Calculations with PBEsol in CP2K are used to find the pressure that gives PbClF (P4/nmm) a lattice parameter a of 4.0156 Å, with a tolerance of 0.0060 Å. Runs are available at 0, 2, 4 and 6 GPa and at no intermediate or further settings.

Starting at 0 GPa, the calculated value is 4.1251 Å. It is known that pressure usually shortens the lattice parameters. With the current value too high, this points to 4 GPa as the next setting. The run gave 4.0456 Å. A straight line through the last two runs reaches the target at about 5.5 GPa. The nearest available setting is 6 GPa, which gives 4.0119 Å. Since this is close enough to 4.0156 Å, the search is complete.